# Selecting from crystals of three elements by minimum direct gap

This section searches 12 crystals of three elements for one with a minimum direct gap of 1.90 eV, within 0.09 eV, calculating one candidate at a time with MS2 in GPAW 26.7.0. Before these calculations, all structures had been relaxed with PBEsol. For each candidate, the table gives the known mean atomic mass.

| candidate | mean atomic mass (u) |
|---|---|
| In2AsP (Pm) | 83.9 |
| NaSbO2 (P4mm) | 44.2 |
| AlCuS2 (P6_3/mmc) | 38.7 |
| NaRhO2 (R-3m) | 39.5 |
| CdZnS2 (P3m1) | 60.5 |
| SiGeO4 (I-4) | 27.5 |
| Ga2AsP (C2/m) | 61.3 |
| LiMgN (half-Heusler) | 15.1 |
| ZnCd2Te3 (I-4m2) | 112.2 |
| TiGeO4 (I4_1/a) | 30.7 |
| NaIF2 (R-3m) | 47.0 |
| Si4SnC5 (P3m1) | 29.1 |

Since earlier results for crystals of three elements show a smaller minimum direct gap mostly where the mean atomic mass is higher, the candidates are chosen with this in mind. First comes NaSbO2, whose minimum direct gap comes out as 1.33 eV. This is too low, so a crystal with a lower mean atomic mass comes next: Si4SnC5, whose mean atomic mass is 29.1 u. It gives 2.63 eV. According to a straight line through the last two results, the target corresponds to a mean atomic mass near 37.6 u. AlCuS2, whose mean atomic mass of 38.7 u is closest among those left, yields 1.90 eV. Since the result falls within the tolerance of the target, this crystal is the answer and the search ends.